Target: a density of 5.603 g/cm³, within 0.200 g/cm³. Candidates: 14 crystals that contain manganese. Each is calculated in turn with PBE in GPAW 26.7.0.

Candidates and their known mean atomic mass:

```
candidate           structure  mean atomic mass (u)
MnCd2SeS2                P3m1                 70.47
MnZn3                  P4/mmm                 62.77
MnFe2Pd9               P4/mmm                 93.70
MgMn4O8                 F-43m                 28.62
Mn2PI                   P-6m2                 66.94
LaMn2Ge2C              P4/mmm                 67.68
Ba3CaMn4O12             P-3m1                 43.19
MnPd                     R-3m                 80.68
MnCo3                    P2/m                 57.93
YMnO3                P6_3/mmc                 38.37
Mn5Ge3               P6_3/mcm                 61.57
MnHgSi           half-Heusler                 94.54
MnFePt                   Imm2                101.95
MnTlF3       cubic perovskite                 63.26
```

Earlier results for crystals that contain manganese show that a higher mean atomic mass mostly goes with a higher density. This guides the choice.

Run 1 is MnPd. Its density comes out as 8.805 g/cm³.

This is too high. The next candidate is Ba3CaMn4O12, whose mean atomic mass is lower, at 43.19 u. It gives 5.593 g/cm³.

That matches 5.603 g/cm³. Search done after two runs.